At which biaxial strain in the (110) plane does the magnetocrystalline anisotropy per volume of Ni (fcc) come to 0.406 MJ/m³, within 0.020 MJ/m³? We determine this with PBEsol in GPAW 26.7.0. Calculations are possible at 0, +0.5, +1 and +1.5 % and at no intermediate or further settings.

Our first run uses 0 % and returns 0.000 MJ/m³. A first result below the target at the outermost setting leaves only one direction open. The search therefore turns to +1 % and finds 0.278 MJ/m³. The last two runs, joined by a straight line, point to about +1.46 %. At +1.5 %, the nearest available setting, the result is 0.419 MJ/m³. With this value inside the tolerance, no further run is needed.